**Looking through crystals that contain copper for the right formation energy**

We have 15 crystals that contain copper and want one whose formation energy is −0.4706 eV/atom, give or take 0.0900 eV/atom. The formation energy is calculated with MACE-MPA-0 in MACE, one candidate at a time.

The table below collects the mean nearest-neighbour distance of each candidate, taken from earlier calculations.

| candidate | mean nearest-neighbour distance (Å) |
|---|---|
| Al2NiCu (P4mm) | 2.476 |
| Cu2SnBi (P-6m2) | 2.656 |
| GaIn2Cu3O6 (P-3m1) | 1.933 |
| GaCuO2 (R3m) | 1.916 |
| Cu4Hg2GeSnS8 (Amm2) | 2.357 |
| Co3Ni3CuPt (P-4m2) | 2.518 |
| CuRu2P2I2 (F-43m) | 2.402 |
| CdCu2SnSeS3 (Cm) | 2.389 |
| MgCuO2 (R-3m) | 2.121 |
| AlCuO2 (P6_3/mmc) | 1.888 |
| NiCuAg4Sn2 (Pmm2) | 2.802 |
| Ti3Cu2P6TeO24 (R3) | 1.630 |
| Ti3Al2Cu (P2/m) | 2.735 |
| KInCu2O4 (Amm2) | 1.995 |
| CoCu2Ag (P6/mmm) | 2.540 |

In earlier results for crystals that contain copper, those with a larger mean nearest-neighbour distance have tended to show a higher formation energy, and we use that to choose the next candidate.

The search opens with AlCuO2. Its formation energy is −2.2057 eV/atom. That is too low, so we moved to a crystal with a larger mean nearest-neighbour distance: Cu2SnBi, at 2.656 Å. It gives 0.0494 eV/atom. A linear estimate from the last two results points to a mean nearest-neighbour distance near 2.479 Å. The nearest remaining candidate is Al2NiCu (2.476 Å), which gives −0.3075 eV/atom. Drawing a straight line through the two latest results, the target should sit at a mean nearest-neighbour distance of roughly 2.394 Å. Among those left, CdCu2SnSeS3 is nearest at 2.389 Å. Its result is −0.4093 eV/atom. This is the one we were looking for, found after four runs.